Among 14 crystals that contain calcium, the aim was to find one whose volume per atom is 20.552 Å³, give or take 1.000 Å³. Each candidate was calculated in turn with PBE, using the unnamed plane-wave code.

The table below lists each candidate together with its mean atomic mass, known beforehand.

```
candidate,structure,mean atomic mass (u)
Ca3Mg2,P4/mbm,33.8
Ca2BrCl3,P-6m2,44.4
CaCo2O4,Pmmn,31.7
CaRh2,cubic Laves,82.0
Ca2TaBiO6,P4/mmm,56.6
CaMg2HgS4,R3m,52.2
Ca2TiSnO6,Pmm2,34.3
CaIF,P6_3/mmc,62.0
Ba3Ca3InBiO2,P-4m2,88.8
CaGe2O5,P-1,33.2
Ba2CaCl6,I4/mmm,58.6
CaLiY6,P-6m2,72.6
CaRuO3,cubic perovskite,37.8
BaCa3Cl4F4,I4mm,39.6
```

Within crystals that contain calcium, earlier results point to a larger volume per atom for those with a higher mean atomic mass in most cases, so I used that as a guide. First up was Ca2TiSnO6, at 13.080 Å³. With the result too low, I turned to CaMg2HgS4, which has a higher mean atomic mass (52.2 u), and obtained 20.240 Å³. So this is the crystal in question, and the search ended after two runs.